## Search over biaxial strain in the (001) plane for a target volume per atom of MgZn2 (C2/c)

We search for the biaxial strain in the (001) plane that brings the volume per atom of MgZn2 (C2/c) to 16.55 Å³ ± 0.01 Å³, using r2SCAN in VASP. Only 0, +0.5, +1 and +1.5 % can be used as settings for the runs.

The search begins at 0 %, with a result of 16.26 Å³. The search moves to +1 %, because the value is too low and stretching a crystal usually gives it more volume. The result there is 16.46 Å³. The last two runs, joined by a straight line, point to about +1.45 %. At +1.5 %, the nearest setting available, the result is 16.55 Å³. That matches the target of 16.55 Å³ within the tolerance, and the search stops here.